Finding the pressure that gives HfW3Mo2N6 (P-3m1) a target mean nearest-neighbour distance

At which pressure does the mean nearest-neighbour distance of HfW3Mo2N6 (P-3m1) reach 2.1393 Å, within 0.0010 Å? We answer this with LDA calculations in SIESTA 5.4.2. Our choice is restricted to 0, 4, 8 and 16 GPa, because these are the only settings at which a run can be done.

We start at 0 GPa and obtain 2.1640 Å. The value so far is too high. Since pressure usually brings the atoms closer together, the next run uses 8 GPa, which gives 2.1507 Å. From the last two runs, a straight line suggests 14.9 GPa. We take the nearest available setting, 16 GPa, and obtain 2.1387 Å. Since this lies within the tolerance, we stop here.